The biaxial strain in the (0001) plane at which the in-plane stress of CuAuSn2 (P-6m2) reaches −1.8 GPa, within 0.2 GPa, is determined from MACE-MPA-0 calculations performed with MACE 0.3.16. The accessible settings were limited to -1.6, -0.8, +0.8 and +1.6 %, and no intermediate values were considered.

At −0.8 %, a value of −0.9 GPa is obtained.
−1.6 % was tried next, because the value so far was too high and more stretching needs more tensile stress. It gave −1.8 GPa.
The target of −1.8 GPa is thus met within the tolerance, and no further runs were required.